## Finding the biaxial strain in the (111) plane at which AlP (zinc blende) attains a chosen band gap

Using PBE in Quantum ESPRESSO, I searched for the biaxial strain in the (111) plane at which the calculated band gap of AlP (zinc blende) equals 1.526 eV to within 0.010 eV. I took the crystal structures from earlier relaxations performed with PBEsol. Calculations can be carried out only at the following settings: 0, +1, +2 and +3 %.

I began at +2 % and obtained 1.468 eV.

With the result below the target and no direction yet known, I tried +1 % next, which gave 1.532 eV.

This lies within the tolerance around the target of 1.526 eV, so I ended the search after two runs.